We want to know the biaxial strain in the (0001) plane for which the density of In2S3 (P-3m1) comes to 4.88 g/cm³ within 0.01 g/cm³. Calculations with PBE+D3(BJ), carried out in VASP 6.6.1, will tell us. You are limited to the settings -2, -1, 0, +1 and +2 %, and no runs can be made at values in between.

As a starting point we take 0 %, and the result is 4.81 g/cm³. Since the value is too low and stretching a crystal usually lowers its density, there is no need to test settings on the other side. The next run, at -1 %, produces 4.87 g/cm³. That is close enough to the target of 4.88 g/cm³, and the search stops after two runs.